Matching a desired Debye temperature within a set of crystals that contain aluminium

Among 13 crystals that contain aluminium, one with a Debye temperature of 487.9 K (tolerance 10.0 K) is sought. Candidates are calculated one after the other with r2SCAN in the unnamed code.

Earlier calculations provide the mean nearest-neighbour distance for every candidate, as summarised below.

| candidate | mean nearest-neighbour distance (Å) |
|---|---|
| ZnAlInO4 (Imma) | 1.970 |
| AlB2SbP2 (P3m1) | 2.130 |
| AlGaInSb3 (Cm) | 2.688 |
| Nb3Al2W3 (R32) | 2.607 |
| Al6Co3PtRu2 (P4/mmm) | 2.508 |
| Al3GaCo4 (Im-3m) | 2.449 |
| AlCuAgIr (P3m1) | 2.569 |
| LaAl2 (cubic Laves) | 3.041 |
| Al2FeRh (Heusler) | 2.525 |
| Al6SbAs5 (P3m1) | 2.472 |
| BaTaAlPbO6 (F-43m) | 2.127 |
| NbAl5Ir2 (I4/mmm) | 2.594 |
| TiTaAl2 (P4/mmm) | 2.821 |

In earlier results for crystals that contain aluminium, crystals with a larger mean nearest-neighbour distance were mostly found to have a lower Debye temperature. This is taken into account when selecting the next candidate.

We start with TiTaAl2, which gives 432.4 K. Since the value is too low, the next candidate is AlGaInSb3, with a smaller mean nearest-neighbour distance of 2.688 Å. Its result is 251.3 K. For AlGaInSb3 the value moved the wrong way, which shows that the mean nearest-neighbour distance is not the only factor. The search continues from here. To bring the value up, we go to a smaller mean nearest-neighbour distance. The candidate BaTaAlPbO6, at 2.127 Å, gives 493.2 K. It matches the target of 487.9 K within the tolerance, and the search stops after three runs.